**Screening of films that contain magnesium for a target ionisation energy**

Among 15 films that contain magnesium, the one with an ionisation energy of 7.8 eV, within 0.2 eV, is sought. The ionisation energy is calculated for one candidate at a time with HSE06@PBE in GPAW. The geometries were not relaxed in these calculations but had been optimized earlier with PBEsol. Earlier calculations provide the band gap of every candidate, as summarised in the table below.

\begin{tabular}{lrrr}
\hline
candidate & crystal structure & film & band gap (eV) \\
\hline
MgSnO2(010) & P2\_1/m & 7.0 Å & 2.73 \\
MgZnCd2S4(11-20) & P3m1 & 10.0 Å & 3.12 \\
MgO(110) & rock salt & 6.0 Å & 3.60 \\
MgSiAs2(110) & I-42d & 6.3 Å & 0.94 \\
MgPbSeS(11-20) & R3m & 8.0 Å & 2.43 \\
MgF2(100) & rutile & 6.9 Å & 8.70 \\
Mg2CdO3(010) & Immm & 8.9 Å & 3.31 \\
Mg2OsH6(111) & Fm-3m & 11.5 Å & 4.56 \\
Mg2BeSi3N6(110) & – & 10 Å, Be at the surface & 4.19 \\
MgZn2Te2Se(010) & Imm2 & 6.4 Å & 2.25 \\
MgAs2O6(100) & P4\_2/mnm & 4.5 Å & 4.28 \\
MgCdTe2(11-20) & P3m1 & 6.9 Å & 2.92 \\
MgZn2HgS4(11-20) & P3m1 & 7.8 Å & 2.98 \\
MgTa2O6(010) & Pmn2\_1 & 11.0 Å & 5.45 \\
MgSiO3(100) & C2/m & 15.5 Å & 5.10 \\
\hline
\end{tabular}

Candidates were chosen with reference to earlier results for films that contain magnesium, which show that a larger band gap mostly goes with a higher ionisation energy.

For MgF2(100), the first candidate, the ionisation energy is calculated to be 11.3 eV.

Since the value is too high, the search moves to a smaller band gap. For MgTa2O6(010), with 5.45 eV, 8.4 eV is obtained.

From a linear estimate, a band gap of about 4.78 eV is expected to give the target. The calculation is therefore performed for Mg2OsH6(111) (4.56 eV), the closest remaining candidate, giving 6.0 eV.

The straight line through the latest two results reaches the target near a band gap of 5.23 eV. MgSiO3(100), whose band gap of 5.10 eV is the closest of the remaining candidates, is calculated next and gives 7.9 eV.

As this value lies within the tolerance of the target, the search among the crystals was concluded with this candidate.